The goal is an ionisation energy of 4.82 eV, within 0.10 eV, and the candidates are 13 films that contain scandium. Calculations with HSE06 in VASP 6.6.1 are done for one candidate at a time. All calculations used structures that had been relaxed beforehand with PBE.

Previous calculations provide the band gap for all candidates, summarised here.

| candidate | crystal structure | film | band gap (eV) |
|---|---|---|---|
| ScGaN2(11-20) | P3m1 | 10.2 Å | 2.90 |
| ScAlGaN3(010) | Imm2 | 4.4 Å | 2.92 |
| YSc2AlN4(110) | – | 10 Å, Al at the surface | 1.46 |
| ScAlO3(001) | Pnma | 9.9 Å | 5.14 |
| NaScTeS(11-20) | R3m | 6.0 Å | 1.91 |
| Sc2BiN3(010) | Immm | 9.6 Å | 2.40 |
| ScAlN2(11-20) | P3m1 | 5.0 Å | 2.69 |
| La2Y3Sc5N10(100) | – | 8 Å, La at the surface | 0.43 |
| ScGaO3(100) | C2/m | 12.7 Å | 5.14 |
| ScAgS2(11-20) | R3m | 3.8 Å | 3.09 |
| YScInN3(110) | – | 10 Å, Y at the surface | 1.61 |
| YSc2GaN4(110) | – | 10 Å, Ga at the surface | 0.93 |
| ScInS3(010) | Cm | 7.6 Å | 2.53 |

In earlier results for films that contain scandium, the band gap and the ionisation energy mostly rise together, so that a larger band gap tends to mean a higher ionisation energy. The candidates are picked with this in mind.

1. The first candidate is ScGaO3(100), and its ionisation energy comes out at 7.62 eV.
2. Since the value is too high, the next choice is Sc2BiN3(010), with a smaller band gap of 2.40 eV. The result is 4.07 eV.
3. A linear estimate puts the target at a band gap of about 2.98 eV. Of the remaining crystals, ScAlGaN3(010) comes closest with 2.92 eV, and its calculation gives 4.99 eV.
4. From the last two results, a straight line reaches the target at a band gap of roughly 2.82 eV. The remaining candidate closest to this is ScGaN2(11-20), at 2.90 eV, and it gives 4.99 eV.
5. The result is above the target. We therefore move to a crystal with a smaller band gap, namely ScAlN2(11-20) (2.69 eV), which gives 4.89 eV.

With this result, the search for a crystal near 4.82 eV is complete.